The search asks which of 9 crystals that contain selenium has a density of 4.786 g/cm³, within 0.080 g/cm³. The density is calculated with PBE in CP2K 2026.2, one candidate at a time.

For every candidate, the mean atomic mass is known in advance and is listed in the following table.

| candidate | structure | mean atomic mass (u) |
|---|---|---|
| Sn2Se6C | C222 | 80 |
| Cd4SeS3 | P3m1 | 78 |
| GeSb2Te3Se | Imm2 | 111 |
| RuSe2 | Pnnm | 86 |
| ZrPbSeO2 | P4mm | 82 |
| Y4Te2Se | R-3m | 99 |
| HfTiSe4 | I-4m2 | 90 |
| Cd2SeS | P6_3mc | 84 |
| SnPbTeSe | P1 | 133 |

The choice of candidates followed a trend seen in earlier results for crystals that contain selenium, where a higher mean atomic mass mostly comes with a higher density.

1. A first calculation, for RuSe2, returns 7.574 g/cm³.
2. To bring the value down, the search turns to Cd4SeS3, which has a lower mean atomic mass of 78 u. Its result is 4.792 g/cm³.

With this the search ended, since this crystal meets the target of 4.786 g/cm³, after two runs in total.